The aim is to find the biaxial strain in the (010) plane at which MgHfSi2O7 (C2) has a strain normal to the plane of 2.17 %, to within 0.20 %. The runs use PBE in the unnamed code. We can only run the calculations at -2.4, -1.2, +1.2 and +2.4 %.

The first run, at +2.4 %, gives −1.98 %. Our value is too low, and a crystal that is stretched in a plane usually gets thinner across it. The search therefore moves to −1.2 %, where we get 1.10 %. The linear estimate from the last two runs puts the target near −2.5 %. We run at −2.4 %, the closest setting available, and get 2.27 %. The value lies within the tolerance of the target, so no further runs are needed.